A target volume per atom among crystals of space group P-6m2 that contain chlorine

The task is to pick from 9 crystals of space group P-6m2 that contain chlorine the one whose volume per atom is 28.0 Å³, to within 0.8 Å³. Each candidate in turn is calculated with PBE, using GPAW 26.7.0. The mean atomic mass of every candidate is known in advance. It is listed below.

| candidate | mean atomic mass (u) |
|---|---|
| KGeAsCl2 | 51.5 |
| KSr2AsCl2 | 60.0 |
| Ca4Cd4As3PCl4 | 63.0 |
| Cs3Br2Cl | 99.0 |
| KTiAsCl2 | 46.6 |
| KMoAsCl2 | 56.2 |
| KSnAsCl2 | 60.7 |
| Cs3ICl2 | 99.4 |
| Tl3ICl2 | 135.2 |

Among crystals of space group P-6m2 that contain chlorine, those with a higher mean atomic mass mostly have a larger volume per atom, according to earlier results. The search follows this. First comes Ca4Cd4As3PCl4, with a result of 28.9 Å³. This lies above the target. We move to a lower mean atomic mass and pick KSr2AsCl2 (60.0 u). It gives 32.6 Å³. The result for KSr2AsCl2 went the wrong way. The mean atomic mass does not fully control the result. The search continues. Since the value is too high, the next candidate has a lower mean atomic mass. That is KTiAsCl2, with 46.6 u. Its result is 28.2 Å³. This crystal fits. No further candidate is needed.